Among 12 crystals that contain zirconium, one is sought whose Young's modulus lies within 20 GPa of 135 GPa. Each candidate is calculated in turn with rev-vdW-DF2 in CP2K.

The volume per atom of each candidate is known from earlier calculations and is listed below.

| candidate | structure | volume per atom (Å³) |
|---|---|---|
| ZrO2 | CdI2 type | 14.4 |
| Zr2Se3S | P3m1 | 24.6 |
| ZrN | rock salt | 12.1 |
| ZrZn | CsCl type | 18.4 |
| ZrTiC2 | P4/mmm | 11.7 |
| SrZrO3 | cubic perovskite | 14.5 |
| ZrC | rock salt | 12.9 |
| ZrTaC2 | R-3m | 11.9 |
| SrZrN2 | R-3m | 14.7 |
| ZrHfSe2S2 | P3m1 | 23.5 |
| ZrPd3 | Cu3Au type | 16.1 |
| ZrNbCN | P4/mmm | 11.8 |

Among crystals that contain zirconium, earlier calculations indicate that a larger volume per atom usually goes with a lower Young's modulus, and the search is guided accordingly.

Zr2Se3S is calculated first, giving a Young's modulus of 61 GPa.

Too low. Moving to a smaller volume per atom, the search takes ZrHfSe2S2, whose volume per atom is 23.5 Å³, and obtains 65 GPa.

Below target. Next: ZrZn, smaller volume per atom (18.4 Å³). Result: 123 GPa.

The result matches the target of 135 GPa, so this crystal is the one looked for, found after three runs.